Formation energy screening of crystals of space group P6_422 against a target value

Which of 10 crystals of space group P6_422 has a formation energy of -0.2556 eV/atom, within 0.0300 eV/atom? To answer this, candidates are calculated one after another using PBEsol in GPAW 26.7.0. Earlier calculations give the following values of mean nearest-neighbour distance for the candidates.

| candidate | mean nearest-neighbour distance (Å) |
|---|---|
| NbSi2 | 2.57 |
| VSi2 | 2.48 |
| CO2 | 1.39 |
| VGe2 | 2.58 |
| GeO2 | 1.75 |
| VGa2 | 2.57 |
| CrSi2 | 2.46 |
| TaSi2 | 2.57 |
| VSn2 | 2.85 |
| ZnTe | 2.66 |

Previous results show a tendency, within crystals of space group P6_422, for a larger mean nearest-neighbour distance to go with a higher formation energy. This informs the order in which candidates are examined. A first calculation, for VSn2, returns 0.0522 eV/atom. The result lies above the target. The next choice, NbSi2, has a smaller mean nearest-neighbour distance of 2.57 Å and gives -0.6625 eV/atom. Linear estimate from the last two results: mean nearest-neighbour distance about 2.73 Å. Closest remaining candidate: ZnTe, at 2.66 Å. Result: -0.2750 eV/atom. This is the crystal that was sought, and the search ends here.